Among 12 crystals that contain phosphorus, I searched for one whose density is 2.863 g/cm³ to within 0.100 g/cm³. Each candidate was calculated separately with TPSS in VASP.

The candidates and their known mean atomic mass are as follows.

```
candidate     structure  mean atomic mass (u)
AlB3P4            P-43m                    23
InIrP      half-Heusler                   113
GaP            wurtzite                    50
B2PN                R3m                    17
Al5SbP4             I-4                    38
Al6SbP5            P3m1                    37
KIn2PC             P4mm                    62
In3SbAsP           Imm2                    95
TiP           rock salt                    39
Al2GaAsP2          P3m1                    43
GaInAsP            Pmm2                    73
Cu3PSe4           P-43m                    67
```

I guide the choice by a trend seen in earlier results for crystals that contain phosphorus: those with a higher mean atomic mass mostly have a higher density.

My first calculation was for AlB3P4. It gave 2.732 g/cm³.

The result is below the target. Next came Al6SbP5, with a higher mean atomic mass of 37 u, which gave 2.752 g/cm³.

Since the value falls short of the target, I took TiP, whose mean atomic mass is higher at 39 u. The result was 4.249 g/cm³.

The result is above the target. Next came Al5SbP4, with a lower mean atomic mass of 38 u, which gave 2.844 g/cm³.

That matches the target of 2.863 g/cm³ within the tolerance, so this is the crystal I was after.